This run series determines the pressure at which the change in volume per atom of Cu5W (P6_322) reaches -3.0 %, within 0.2 %. Each run is an r2SCAN calculation in GPAW. Runs are possible only at the following settings: 3, 6, 9 and 12 GPa.

A first calculation is made at 3 GPa. It returns -1.5 %. With 9 GPa, the second run gives -4.2 %. It is chosen because the first run, made at the end of the range, gave a value that is too high. Only one side of the range was left to search.

A straight line through the last two runs reaches the target at about 6.3 GPa. The nearest available setting is 6 GPa. The run at 6 GPa gives -2.9 %. The target of -3.0 % is reached within the tolerance. The search stops after three runs.